The task is to find the strain along [001] under uniaxial stress for which the maximum zone-centre phonon frequency without LO shift of BaTiO3 (P4mm) equals 571 cm⁻¹, allowing 1 cm⁻¹. Runs are done with PBE in VASP 6.6.1. The available settings are -0.5, 0, +0.5 and +1 %. No runs are possible between or beyond them.

First run at 0 %: 558 cm⁻¹. That is below the target. With only one point the direction is unclear, so a second run at +1 %, giving 571 cm⁻¹. That meets the target of 571 cm⁻¹ within tolerance. No further runs needed.